Target minimum direct gap among crystals of space group Fm-3m that contain chlorine

This page records a search among 9 crystals of space group Fm-3m that contain chlorine for a minimum direct gap of 1.602 eV, within 0.010 eV. Each candidate is calculated in turn with rev-vdW-DF2 in CP2K 2026.2. Values of volume per atom, known for each candidate from previous calculations, are summarised in the following table.

<table>
<tr><th>candidate</th><th>volume per atom (Å³)</th></tr>
<tr><td>Cs2AlCuCl6</td><td>24.9</td></tr>
<tr><td>K2CuSbCl6</td><td>27.2</td></tr>
<tr><td>Cs2CuBiCl6</td><td>29.3</td></tr>
<tr><td>Cs2YCuCl6</td><td>28.1</td></tr>
<tr><td>K2PtCl6</td><td>25.6</td></tr>
<tr><td>Rb2PtCl6</td><td>27.0</td></tr>
<tr><td>K2CuBiCl6</td><td>28.1</td></tr>
<tr><td>Cs2PtCl6</td><td>29.8</td></tr>
<tr><td>K2CuAsCl6</td><td>24.8</td></tr>
</table>

Among crystals of space group Fm-3m that contain chlorine, a larger volume per atom has mostly been found together with a larger minimum direct gap in earlier results. The choice of the next candidate was guided by this.

The first candidate is Cs2YCuCl6, for which 2.527 eV is obtained. The value lies above the target, and a candidate with a smaller volume per atom is taken: Cs2AlCuCl6 (24.9 Å³), which gives 0.387 eV. The linear estimate from the last two results is a volume per atom of about 26.7 Å³. The remaining candidate nearest to that is Rb2PtCl6, at 27.0 Å³, and it gave 1.604 eV. Since the result lies within the tolerance of the target, the search among the crystals is ended here, after three runs.